Task: pick out, from 9 crystals of space group P3m1, one with an effective hole mass of 1.0 mₑ (within 0.1 mₑ). The effective hole mass comes from PBEsol runs in VASP, one crystal per run. Each candidate's band gap is already known from earlier work. Here they are.

| candidate | band gap (eV) |
|---|---|
| YAlP2 | 1.2 |
| Sc2Ga3BiN6 | 0.6 |
| YGa3In2N6 | 0.6 |
| NaAgCl2 | 1.8 |
| Ga3In2BN6 | 0.7 |
| Rb2KNb3O9 | 2.3 |
| Zn3Se2S | 1.3 |
| Be3Cd3SeS5 | 1.6 |
| Mg8Hg4Te7Se4S | 0.3 |

Earlier results for crystals of space group P3m1 show a pattern. Those with a larger band gap mostly have a larger effective hole mass. This guides our choice.

The first candidate is Rb2KNb3O9. Its effective hole mass comes out at 1.7 mₑ.

That is too high. So we pick a crystal with a smaller band gap: YAlP2, whose band gap is 1.2 eV. It gives 1.2 mₑ.

The last two results, joined by a straight line, point to a band gap of roughly 0.8 eV. Next: Ga3In2BN6 (0.7 eV), result 0.4 mₑ.

Consider where the search has led. The rule we followed, together with the results, puts the band gap of the wanted crystal between 0.7 eV and 1.2 eV. We have no untried candidate in that range, so the search stops. Of all the results, that of YAlP2 came nearest, at 1.2 mₑ.